# The strain along [001] under uniaxial stress at which WO3 (ReO3 type) attains a given mean nearest-neighbour distance

For WO3 (ReO3 type), the aim is a mean nearest-neighbour distance of 1.9369 Å, within 0.0010 Å, by adjusting the strain along [001] under uniaxial stress. Each run is calculated with SevenNet-l3i5 in SevenNet. No settings other than -1.6, -0.8, 0, +0.8 and +1.6 % were accessible to the calculations.

The first run, at 0 %, gives 1.9311 Å. It is known that stretching a crystal usually moves its atoms apart. As the current value is too low, the next run uses +1.6 % and gives 1.9375 Å.

The search thus ends after two runs, the target of 1.9369 Å being met within the tolerance. An interpolation between the runs places exactly 1.9369 Å at about +1.450 %.